# Locating the share of Br replaced by I at which Li4BrCl3 (R-3m) attains a target lattice parameter a

Using VASP at the PBE level, we search for the share of Br replaced by I at which Li4BrCl3 (R-3m) attains a lattice parameter a of 3.747 Å, to within 0.006 Å. The settings considered here are limited to 0, 33.3, 66.7 and 100 %.

Starting at 0 %, we obtain 3.707 Å. Because the first run, performed at the limiting setting, fell short of the target, the search is confined to one side, and 33.3 % is evaluated next, yielding 3.750 Å. The target is reproduced within the tolerance, and the search terminates at this point.